# Adjusting biaxial strain in the (001) plane to set the volume per atom of Si (diamond)

Target: a volume per atom of 20.239 Å³ (tolerance 0.030 Å³) for Si (diamond), adjusted through the biaxial strain in the (001) plane. Method: Tersoff, LAMMPS. The computed settings are restricted to -1, 0, +1 and +2 %.

The initial calculation at 0 % yields 20.035 Å³. The result is too low. The side of the next step is fixed by the fact that stretching a crystal usually gives it more volume, and the run at +1 % gave 20.222 Å³. This meets the target within the tolerance, so the search terminates.